# Worked exercise: setting the work function of TiSnSe2S2 (single layer) through the biaxial strain in its plane

The exercise asked at which biaxial strain in its plane the work function of TiSnSe2S2 (single layer) reached 6.046 eV, within 0.007 eV. Calculations with LDA in GPAW were used to answer it. Runs could be carried out only at -1, -0.5, 0, +0.5 and +1 %, so the search was restricted to these settings.

We began at 0 % and obtained 6.083 eV.

The value was too high. Since one run could not tell us the direction, we tried -0.5 % next and obtained 6.043 eV.

With the result inside the tolerance around the target of 6.046 eV, the search finished after two runs.